To find the pressure that brings the elastic constant C12 of CoSi2 (fluorite) to 179.5 GPa (within 0.9 GPa), I ran a series of PBEsol calculations with Quantum ESPRESSO 7.5. The settings available are 0, 1.5, 3 and 4.5 GPa. No other values can be run.

Starting at 0 GPa, the run gives 161.3 GPa. The first run already used the setting at the end of the range, and the value came out too low. That leaves only the settings on one side to try, so the next run was 3 GPa. It gave 173.3 GPa.

Drawing a straight line through the last two points puts the target near 4.5 GPa. The closest setting I can use is 4.5 GPa, and it gives 179.4 GPa. The result is within the tolerance around the target, which ends the search after three runs.